Target: a maximum zone-centre phonon frequency without LO shift of 658.6 cm⁻¹, within 10.0 cm⁻¹, among 13 crystals that contain iridium. Calculations are MACE-MPA-0 in MACE 0.3.16, one candidate per run.

Here is the mean nearest-neighbour distance of each candidate, as known from earlier work:

```
candidate      structure  mean nearest-neighbour distance (Å)
Au2PtIr            P-6m2                                 2.80
Ti6AgIr             Pm-3                                 2.54
Ir2Si2Ge          I4/mmm                                 2.50
Co2PtIrSi4            Pm                                 2.33
Ir2P        antifluorite                                 2.40
CuIr              P4/mmm                                 2.66
Ba3IrO6             C2/m                                 2.18
CoIrAsP             Pmm2                                 2.38
Ir7SiGe             P3m1                                 2.45
InCuIr4O8          F-43m                                 2.09
PdIrGe          P6_3/mmc                                 2.57
BaIrPbO4            I4mm                                 2.20
PtIr              P4/mmm                                 2.76
```

For crystals that contain iridium, earlier results suggest that when the mean nearest-neighbour distance is larger, the maximum zone-centre phonon frequency without LO shift is mostly lower. That guides my next pick.

The first candidate is Ir7SiGe, and its maximum zone-centre phonon frequency without LO shift comes out as 456.7 cm⁻¹.

That falls short, so I went to a smaller mean nearest-neighbour distance with Ba3IrO6 (2.18 Å): 657.0 cm⁻¹.

That matches 658.6 cm⁻¹ within tolerance, so I have my crystal.